We seek, among 13 crystals of space group C2/m, one with a band gap of 5.626 eV (tolerance 0.200 eV). Candidates are calculated one by one with PBE in SIESTA. Structural relaxation had been carried out beforehand with PBEsol. Each candidate's mean atomic mass is already available and is listed here.

| candidate | mean atomic mass (u) |
|---|---|
| ZrHf5N6 | 89 |
| Sc2Si2O7 | 23 |
| NaLiAl2O4 | 18 |
| ZrHfAu4 | 176 |
| NbAs2 | 81 |
| Sr2MgB2S6 | 38 |
| La4SeSO4 | 73 |
| Mn2Cu3 | 60 |
| Ta8Nb2Si5 | 118 |
| Al2Ga2GeO8 | 30 |
| YGaInN3 | 53 |
| Sc3Ga2N5 | 34 |
| Ta2MnCrW2 | 139 |

We are guided by earlier results for crystals of space group C2/m: where the mean atomic mass is higher, the band gap is mostly smaller.

The calculation for Sc3Ga2N5, taken first, gives 1.115 eV.

The result is too low, so a crystal with a lower mean atomic mass comes next: NaLiAl2O4, with a mean atomic mass of 18 u. It gives 5.641 eV.

That is close enough to the target, so this crystal is the answer.